The task: find one of 10 crystals that contain germanium whose minimum direct gap is 0.69 eV, within 0.07 eV. We calculate candidates one by one with PBEsol in GPAW. All structures are first relaxed with rev-vdW-DF2. Only then do we compute the values. The table gives the known mean atomic mass of each candidate.

| candidate | structure | mean atomic mass (u) |
|---|---|---|
| Ge3SO6 | P2_1/m | 34.59 |
| Lu2Ge2Te5 | P-3m1 | 125.91 |
| ScGe2SbS5 | P3m1 | 52.48 |
| MgGeO2 | P4/nmm | 32.23 |
| GeS | R3m | 52.34 |
| Ge2BiSbTe5 | P3m1 | 123.78 |
| GeBiSbTe4 | R3m | 130.54 |
| Ge2SeS | P2_1/m | 64.07 |
| Ge3PbSe3S | Pm | 86.76 |
| ZnGeO2 | P4/nmm | 42.50 |

Among crystals that contain germanium, a higher mean atomic mass mostly goes with a smaller minimum direct gap, as earlier results show. This guides our next pick.

First we calculate MgGeO2. We get 2.16 eV. We need a lower value, so we move to a higher mean atomic mass. Ge3PbSe3S has 86.76 u and gives 0.77 eV. The result lies above the target. The next candidate needs a higher mean atomic mass. We take Ge2BiSbTe5 (123.78 u) and get 0.43 eV. Compare the remaining candidates with the range from 86.76 u to 123.78 u. The results so far and the search rule put the wanted mean atomic mass inside this range. No untried candidate lies inside it. The search therefore ends without a result. Of the crystals computed, Ge3PbSe3S gives the closest value, 0.77 eV.